### Which share of Pt replaced by Pd gives Pt (fcc) the wanted volume per atom?

For Pt (fcc), the task is to find the share of Pt replaced by Pd at which the volume per atom comes to 14.93 Å³, give or take 0.02 Å³. The runs were done with PBEsol in GPAW 26.7.0. Keep in mind that we can only run the calculations at 0, 25, 50, 75 and 100 %, so the answer has to be one of those settings.

At 75 %, the starting point, the result is 14.69 Å³. Since the result falls short and one run says nothing about the direction, the next step is simply a test at 50 %. That gives 14.80 Å³.

A linear estimate from the last two runs suggests 20 %. I ran the nearest available setting, 25 %, and got 14.93 Å³. This is close enough to the target of 14.93 Å³, and the search ends after three runs.

Below are all the runs described above, listed in the order I made them.

```
share replaced (%)  volume per atom (Å³)
75                                 14.69
50                                 14.80
25                                 14.93
```